Finding a target density among crystals that contain platinum

This search goes through 12 crystals that contain platinum to find a density of 12.97 g/cm³, within 0.50 g/cm³. We calculate the density with MACE-MPA-0 in MACE 0.3.16 for one crystal at a time.

The known mean atomic mass of all candidates appears in the following table.

| candidate | mean atomic mass (u) |
|---|---|
| CoPtSiGe (Pm) | 88.7 |
| Pt2W (I4/mmm) | 191.3 |
| CoPtMo6 (Pm-3) | 103.7 |
| CoPd2PtGe4 (Pm) | 94.7 |
| CaZnPt3O8 (R3m) | 63.0 |
| Ga2Cd3Pt3 (Pmm2) | 132.7 |
| CsPt2S3 (R-3m) | 103.2 |
| PtIr (Cmmm) | 193.7 |
| CoPt3SiGe3 (Pm) | 111.3 |
| InPt5As (P4/mmm) | 166.4 |
| PdPt (R-3m) | 150.8 |
| PdPtSi2 (Pmc2_1) | 89.4 |

Earlier results for crystals that contain platinum show that those with a higher mean atomic mass mostly have a higher density, and this guides the choice of the next candidate.

For CoPt3SiGe3, the first candidate, the calculated density is 11.93 g/cm³.

The result lies below the target. We therefore turn to Ga2Cd3Pt3, whose mean atomic mass of 132.7 u is higher, and obtain 11.95 g/cm³.

Too low, so we pick a crystal with a higher mean atomic mass, namely PdPt at 150.8 u. It yields 16.20 g/cm³.

The search ends here without a match. The results so far, together with the rule that guides the search, place the wanted crystal at a mean atomic mass between 132.7 u and 150.8 u, but none of the untried candidates falls in that range. The closest result is that of Ga2Cd3Pt3, at 11.95 g/cm³.